The mean nearest-neighbour distance of BaSrO2 (P4/mmm) is to be brought to 2.5725 Å, within 0.0050 Å, by choosing the pressure. AM05 calculations in ABINIT are used. Calculations are available only at 0, 3, 6 and 12 GPa.

The first run, at 6 GPa, gives 2.6190 Å. So far the value was too high. The search moved to 12 GPa because pressure usually brings the atoms closer together. This run gave 2.5753 Å. This is within the tolerance, and the search ended.